Using UPET with PET-MAD-S 1.6, several runs were made to find the biaxial strain in the (100) plane at which AlCuPt2 (P4/mmm) has an in-plane stress of -1.436 GPa, allowing a difference of 0.300 GPa. No settings other than -1, -0.5, +0.5 and +1 % can be used in the calculations.

The first run, at +0.5 %, gives 1.339 GPa. At this stage the value is too high. Since more stretching needs more tensile stress, the search moved to -1 %, and the calculation there gave -2.933 GPa.

Drawing a straight line through the last two results puts the target at about -0.47 %. The closest available setting is -0.5 %, and there the value is -1.430 GPa. This result is close enough to the target of -1.436 GPa, and the search stops after three runs.